**C-axis Drude plasma energy of Ti (hcp) as a function of biaxial strain in the (0001) plane**

Calculations in VASP 6.6.1 with PBEsol are used here. They should find the biaxial strain in the (0001) plane at which Ti (hcp) reaches a c-axis Drude plasma energy of 4.112 eV, within 0.003 eV. We may pick from -2.4, -1.6, -0.8 and 0 %. No other setting can be run.

Run one is at -2.4 %. It yields 4.120 eV. At the end of the range, the first run gave a value that is too high. That leaves settings on one side only. Next is -0.8 %, which gives 4.071 eV. Between -2.4 % and -0.8 % the target is crossed. So the next run is at -1.6 %. It gives 4.103 eV. At this point the search stops. Neither -2.4 % nor -1.6 % is within the tolerance, although 4.112 eV lies between their results. The two are neighbours. Closest is -2.4 %, with 4.120 eV. Interpolating linearly gives about -2.02 % for the target.

All runs so far appear in the next table. They are given in the order in which they were made.

```
strain (%),c-axis Drude plasma energy (eV)
-2.4,4.120
-0.8,4.071
-1.6,4.103
```